To find out which share of S replaced by Se brought the mean nearest-neighbour distance of ReW2MoS8 (single layer) to 2.48 Å (within 0.01 Å), I did a series of calculations in the unnamed code with PBEsol. Only the settings 0, 12.5, 50, 87.5 and 100 % were available for runs, so I could not check anything in between.

The starting point was 100 %, and the run there gave 2.51 Å. The result from the first run, made at an end setting, was too high. Because no setting existed past that end, the search could only continue in one direction, and 50 % gave 2.43 Å. A linear estimate from the previous two points gave about 81 %. I ran the nearest available setting, 87.5 %, which gave 2.48 Å. At 87.5 % the result was 2.48 Å, which met the target of 2.48 Å. That made three runs altogether.